The task is to pick, from 10 films that contain hafnium, a crystal with an electron affinity of 1.351 eV within 0.100 eV. We calculate the electron affinity with PBE0@PBE in GPAW, one candidate at a time. All structures were first relaxed with PBEsol and then used as they were.

For each candidate the band gap is already known from earlier calculations. These values are collected below.

| candidate | crystal structure | film | band gap (eV) |
|---|---|---|---|
| ZrHfO4(110) | I4_1/a | 5.4 Å | 5.493 |
| Hf3SiO8(100) | Cmmm | 9.9 Å | 4.458 |
| BaHfTe3(100) | Pnma | 8.0 Å | 2.359 |
| HfO2(101) | P4_2/nmc | 8.8 Å | 6.885 |
| HfSnS4(010) | Pc | 6.3 Å | 2.299 |
| HfMoO5(100) | Pmn2_1 | 9.6 Å | 3.945 |
| HfSiO4(110) | F-43m | 8.7 Å | 3.283 |
| HfSnO4(010) | P2_1/m | 6.9 Å | 5.273 |
| Ba2HfO4(001) | I4/mmm | 20.0 Å | 4.777 |
| Zr4HfO10(100) | I4/m | 8.0 Å | 3.131 |

Earlier results for films that contain hafnium show that those with a larger band gap mostly have a smaller electron affinity. This guides the choice of the next candidate. For HfSiO4(110), the first candidate, the result is 4.274 eV. The value lies above the target, so the next candidate should have a larger band gap. We choose ZrHfO4(110) (5.493 eV) and obtain 1.326 eV. The result agrees with 1.351 eV within the tolerance, so this is the crystal that was sought.